Task: among 9 crystals that contain barium, find one with a Debye temperature of 517 K, within 10 K. The Debye temperature is calculated one candidate at a time with SevenNet-l3i5 in SevenNet.

Known from earlier calculations, the mean nearest-neighbour distance values of the candidates are as follows.

```
candidate    structure  mean nearest-neighbour distance (Å)
Ba3Na3Bi2P         P-6                               3.3151
Ba3Ru2SnO9        Cmmm                               2.2110
BaSrTiSnO6       F-43m                               2.1742
Ba3HfTi2O9       P-3m1                               2.1878
BaSr3Cl4F4        I4mm                               2.7397
Ba3HfNb2O9      P4/mmm                               2.2534
Ba2Bi2Se3O2       C2/m                               2.5164
Ba2TiPbO6       P4/mmm                               2.2118
BaSr2Hf3O9       P-3m1                               2.2411
```

In earlier results on crystals that contain barium, mean nearest-neighbour distances and Debye temperatures mostly move in opposite directions: a larger mean nearest-neighbour distance, a lower Debye temperature. That guides the choice. The first candidate is Ba3Ru2SnO9. Its Debye temperature comes out as 451 K. To bring the value up, the next candidate has a smaller mean nearest-neighbour distance: BaSrTiSnO6 (2.1742 Å). It returns 537 K. The last result is above the target, so the search moves to a larger mean nearest-neighbour distance. Ba3HfTi2O9, with 2.1878 Å, gives 522 K. This is the crystal that was looked for.